Target: a minimum direct gap of 2.6 eV, within 0.1 eV, among 9 crystals of space group R3. Each candidate is calculated separately with LDA in GPAW. All structures had been relaxed with r2SCAN before these calculations.

Known mean atomic mass of the candidates:

| candidate | mean atomic mass (u) |
|---|---|
| LuAlGa2Se6 | 82 |
| Li2ZrSO6 | 23 |
| CsCdAs3O6 | 51 |
| NaZr2BiO6 | 51 |
| Ga7As6P | 69 |
| Li2ZrTeO6 | 33 |
| Zn3Al2S6 | 40 |
| Ge7C5 | 47 |
| Li2ZrSeO6 | 28 |

The selection uses a trend seen in earlier results for crystals of space group R3: a higher mean atomic mass mostly comes with a smaller minimum direct gap.

Ge7C5 is taken first. Result: 0.7 eV. Too low. Moving to a lower mean atomic mass, Li2ZrSO6 (23 u) is calculated next and gives 3.3 eV. The straight line through the two latest results reaches the target near a mean atomic mass of 29 u. The nearest candidate left is Li2ZrSeO6, at 28 u, which gives 2.6 eV. This meets the target within the tolerance, and the search among the crystals ends here.